Among 14 crystals that contain ruthenium, we look for one whose mean nearest-neighbour distance comes to 2.15 Å, allowing 0.01 Å either way. We calculate the mean nearest-neighbour distance with PBEsol in Quantum ESPRESSO, one crystal at a time.

We already know the mean atomic mass of every candidate. It is shown in the table below.

```
candidate      structure  mean atomic mass (u)
Ba2TiRuO6          Fm-3m                    52
Al2Ru3             P-6m2                    71
CoNiRu2Si8           R3m                    45
RuP2                Pnnm                    54
RhRu               P-3m1                   102
Ru2SiSn            P-6m2                    87
Al3Ru2          P6_3/mmc                    57
TaRuAs      half-Heusler                   119
YRu2Ge2           I4/mmm                    87
CoNiRu2             P3m1                    80
Ru2P               P-62m                    78
TiRu2Ge           P4/mmm                    81
CoNiRu              I4mm                    73
Al3NiIrRu           P4mm                    72
```

Earlier calculations on crystals that contain ruthenium show a trend that guides our choice: crystals of this kind with a higher mean atomic mass mostly have a larger mean nearest-neighbour distance. We start with Ru2SiSn, whose mean nearest-neighbour distance comes out as 2.57 Å. To bring the value down, a crystal with a lower mean atomic mass is needed. Ba2TiRuO6, with a mean atomic mass of 52 u, gives 2.15 Å. This lies close enough to 2.15 Å, so the search ends with this crystal after two runs.